# Finding a crystal with a chosen maximum zone-centre phonon frequency without LO shift among crystals that contain germanium

The task is to find, among 14 crystals that contain germanium, one with a maximum zone-centre phonon frequency without LO shift of 915.7 cm⁻¹ (within 20.0 cm⁻¹). Candidates are calculated one by one using PET-OMat-S in UPET. For reference, the table below gives the mean nearest-neighbour distance of the candidates, taken from earlier calculations.

```
candidate      structure  mean nearest-neighbour distance (Å)
GeSb2S4            I-4m2                               2.7076
Si4Ge7Sn3            R3m                               2.4845
Si3Ge3Sn2             Pm                               2.4805
Si5Ge4Pb3C4           Pm                               2.1521
HfV3Si3Ge             Pm                               2.4818
Pd2SiGe             Pmm2                               2.5137
CoReGe2             P2_1                               2.4188
MgSi2GeAs4           I-4                               2.4600
Ta3Si3Ge5C          P3m1                               2.3278
Si7GeC8              R3m                               1.8993
HfTi5Ge4            P4/m                               2.6210
Si5GeSn2            Cmm2                               2.4614
ZrTi2TaSi6Ge2         C2                               2.5901
PdPt5SiGe2          Amm2                               2.4999
```

Earlier results for crystals that contain germanium show that those with a larger mean nearest-neighbour distance mostly have a lower maximum zone-centre phonon frequency without LO shift. We use this to choose the next candidate.

1. Candidate one is Ta3Si3Ge5C, which gives 526.3 cm⁻¹.
2. The value falls short, so we pick Si7GeC8, with a smaller mean nearest-neighbour distance of 1.8993 Å. Its result is 903.1 cm⁻¹.

That matches 915.7 cm⁻¹ within the tolerance, so this is our crystal.